Goal: the strain along [0001] under uniaxial stress at which Li8HfO6 (R-3) has a band gap of 5.341 eV, within 0.004 eV. Calculations with PBE in VASP. The settings are limited to 0, +1, +2 and +3 %.

Start at 0 %, giving 5.424 eV. Since the first run already sat at an end of the range and came out too high, the search can only move the other way. +1 % gives 5.423 eV. The step went the right way but not far enough. +2 % gives 5.390 eV. By a linear estimate the target lies at about +3.5 %. Next run at +3 %, the nearest setting: 5.344 eV. The target of 5.341 eV is met within tolerance, so the search stops here.

The table lists each run in sequence.

```
strain (%)  band gap (eV)
0                   5.424
1                   5.423
2                   5.390
3                   5.344
```